## Picking from films with (001) faces a crystal with the right ionisation energy

The question was which of 9 films with (001) faces has an ionisation energy of 7.574 eV, to within 0.080 eV. I calculated the ionisation energy for one candidate at a time with PBE+D3(BJ) in GPAW. These calculations start from structures relaxed earlier with PBEsol. From earlier calculations, the band gap of each candidate is as follows:

```
candidate       crystal structure    film  band gap (eV)
NaPF6(001)                  Fm-3m  11.7 Å           7.12
GaInO3(001)                  C2/m  11.8 Å           0.57
GeO2(001)                  rutile  11.6 Å           0.53
Na2CdSnS4(001)              I-42m   9.9 Å           0.45
SiO2(001)                P4_12_12   5.3 Å           3.42
SiGeO4(001)                P2_1/c   4.7 Å           4.34
LiF(001)                rock salt  22.0 Å           6.82
CaBr2(001)                   Pnnm   4.3 Å           4.93
LiSbS2(001)                  C2/c   8.2 Å           0.45
```

Past results for films with (001) faces show the band gap and ionisation energy rising together for the most part, with a larger band gap generally meaning a higher ionisation energy. That shaped the order of the search.

For GeO2(001), the first candidate, the ionisation energy came out as 6.687 eV.

Too low, so I moved to a crystal with a larger band gap, namely SiO2(001) (3.42 eV), which gave 7.570 eV.

This crystal fits the target, so no further candidates needed checking.